## Biaxial strain in the (0001) plane as a control parameter for the maximum zone-centre phonon frequency without LO shift of WMoTeS3 (P3m1)

The maximum zone-centre phonon frequency without LO shift of WMoTeS3 (P3m1) was calculated with GPAW 26.7.0 at the PBE+D3(BJ) level for several values of the biaxial strain in the (0001) plane, until a value of 432 cm⁻¹ was reached within 2 cm⁻¹. Only the settings -3, -1.5, 0, +1.5 and +3 % could be sampled in the calculations.

A value of 452 cm⁻¹ resulted from the initial run at 0 %.

A second run at -1.5 % was made to determine the direction, since the first value was too high. It yielded 459 cm⁻¹.

A linear estimate based on the last two results places the target near +4.3 %. The closest available setting is +3 %, at which 433 cm⁻¹ was obtained.

This result agrees with the target within the tolerance, so that no further runs were required.

All runs described above are listed in the following table in the order in which they were performed.

```
strain (%)	max. phonon at Γ, no LO shift (cm⁻¹)
0	452
-1.5	459
3	433
```